# Finding the biaxial strain in the (001) plane at which ZnAl (Cm) reaches a target volume per atom

For ZnAl (Cm), we look for the biaxial strain in the (001) plane that gives a volume per atom of 15.829 Å³ within 0.010 Å³. Each run is a calculation with PBE in VASP. Each run must use one of the following settings: -1, -0.5, 0, +0.5 and +1 %.

The first run, at -1 %, gives 15.773 Å³. The value obtained so far is too low. Since stretching a crystal usually gives it more volume, the next run uses -0.5 %, which gives 15.835 Å³. Since this is within the tolerance, the search is complete.